# Strain along [010] under uniaxial stress and the volume per atom of Mg4HfSiO8 (C2/m)

Using UPET with PET-OMAD-S, runs for Mg4HfSiO8 (C2/m) at different values of strain along [010] under uniaxial stress are made until the volume per atom comes within 0.008 Å³ of 10.753 Å³. Runs can be done at -2, -1, 0, +1 and +2 % only.

The search starts at −2 %, which gives 10.619 Å³. Result too low at this point. It is known that stretching a crystal usually gives it more volume. Following that, −1 % was tried and gave 10.666 Å³.

A straight line through the last two runs reaches the target near +0.9 %. The nearest available setting is +1 %, which gives 10.749 Å³. Close enough to 10.753 Å³. Done after three runs.